### Screening of crystals of three elements for a prescribed Fermi velocity

Among 9 crystals of three elements, a crystal with a Fermi velocity of 3.1 ×10⁵ m/s (tolerance 0.1 ×10⁵ m/s) is sought. Each candidate is calculated separately with LDA (VWN)+SOC in FLEUR MaX-R8.1. Atomic positions and cell parameters were taken from a preceding PBEsol relaxation.

For guidance, the previously known mean atomic mass of each candidate is listed.

```
candidate  structure  mean atomic mass (u)
ScInAg2      Heusler                 93.88
MgScAg2      Heusler                 71.25
ZrInNi2      Heusler                 80.86
ScGaAg2      Heusler                 82.60
Al2BiP          R-3m                 73.48
ScAlAg2      Heusler                 71.92
CdSnTe2       P4/mmm                121.58
NbMoN2          Pmm2                 54.22
TiNi2Sn      Heusler                 70.99
```

For crystals of three elements, earlier results indicate that mean atomic mass and Fermi velocity mostly rise together: a higher mean atomic mass goes with a higher Fermi velocity. This relation is used to select candidates.

1. The first candidate is ScInAg2. Its Fermi velocity is 6.1 ×10⁵ m/s.
2. To lower the result, TiNi2Sn is chosen, whose mean atomic mass is lower (70.99 u). Its value is 3.1 ×10⁵ m/s.

This is the crystal that was looked for. No further candidates are examined.